# Ag3BO3 (R32): volume per atom as controlled by strain along [0001] under uniaxial stress

Using r2SCAN in VASP, the strain along [0001] under uniaxial stress was adjusted from run to run to bring the volume per atom of Ag3BO3 (R32) to 13.26 Å³, within 0.02 Å³. The available settings are limited to -2.4, -1.2, 0, +1.2 and +2.4 %.

Starting at −2.4 %, the value obtained is 13.17 Å³. It is known that stretching a crystal usually gives it more volume. As the value at this point was too low, −1.2 % was chosen next and returned 13.26 Å³. The result at −1.2 %, 13.26 Å³, is within tolerance. In total, two runs were needed.